Target: a volume per atom of 13.279 Å³ for Ga3AsP2O12 (C2), within 0.020 Å³. Variable: biaxial strain in the (100) plane. Method: r2SCAN in the unnamed code. The calculations can be done at -0.8, 0, +0.8 and +1.6 % and at no other setting.

The first run is at 0 %. It gives 13.142 Å³. Because stretching a crystal usually gives it more volume and the current value is too low, the next setting to try is +0.8 %. This yields 13.270 Å³. The target was 13.279 Å³. This result is within the tolerance, so the search ends.